**Density of As (R-3m) as a function of pressure**

The question addressed here is at which pressure the density of As (R-3m) comes to 6.32 g/cm³, allowing a deviation of 0.01 g/cm³. Calculations with PBEsol, run in the unnamed plane-wave code, are used to answer it. Because runs are possible only at -2, -1, 0, 0.3, 0.7, 1.5, 3, 5, 7.5 and 10 GPa, any setting outside this list lies beyond what the data set can address.

The initial run is made at 0 GPa and gives 6.30 g/cm³. The value so far was too low, and since pressure raises the density, the search moved to 3 GPa, which gave 6.57 g/cm³. A straight line through the last two runs reaches the target at about 0.22 GPa. The nearest available setting is 0.3 GPa, and the run there gives 6.33 g/cm³. That result lies close enough to the target of 6.32 g/cm³, and no further runs were needed.